Which thickness of a film with (110) faces gives Al4CoRh2Ru (P4mm) a density of states near the Fermi level of 1.044 states/eV per atom, within 0.020 states/eV per atom? This is found by calculation, with PBEsol in VASP. Calculations are limited to 4.2, 6.2, 8.3 and 10.4 Å.

The first run, at 8.3 Å, gives 0.627 states/eV per atom. That is too low, and one run does not show which way to go. A second run at 6.2 Å gives 0.711 states/eV per atom. Still short of the target, so the search continues in the same direction to 4.2 Å, giving 1.037 states/eV per atom. That is within the tolerance, so the search ends here.